## Maximum zone-centre phonon frequency without LO shift across crystals that contain aluminium and choice of a crystal with the wanted value

Calculations with PET-OMAD-S (UPET 0.3.1) were run on one candidate after the other to find which of 12 crystals that contain aluminium has a maximum zone-centre phonon frequency without LO shift of 667.69 cm⁻¹, with a tolerance of 20.00 cm⁻¹. Listed below is the volume per atom for each candidate, as known from earlier calculations.

| candidate | structure | volume per atom (Å³) |
|---|---|---|
| AlGaSbN | P-6m2 | 20.3 |
| Al4Te2SeS | Cm | 23.9 |
| TiAl2Ru3 | P-3m1 | 13.5 |
| Zr3Hf3Al6C10 | P3m1 | 11.9 |
| AlBP2 | P-4m2 | 15.7 |
| AlGa3Sb4 | R3m | 28.7 |
| AlIn3Sb4 | P-4m2 | 33.1 |
| Al2In4As3N3 | Pmm2 | 19.1 |
| AlGaPN | Pmc2_1 | 15.0 |
| Al3B3SbN5 | Amm2 | 13.0 |
| Al3SbAs2 | Cm | 24.9 |
| YSc3Al3N7 | R3m | 10.3 |

For crystals that contain aluminium, earlier results indicate that the maximum zone-centre phonon frequency without LO shift is mostly lower where the volume per atom is larger. This relation was used to choose candidates.

For Al3SbAs2, the first candidate, the result is 360.50 cm⁻¹. Since the value falls short, a candidate with a smaller volume per atom comes next. That is AlBP2 (15.7 Å³), which gives 654.25 cm⁻¹. Hence this crystal is the one being looked for, and no further candidates need to be examined.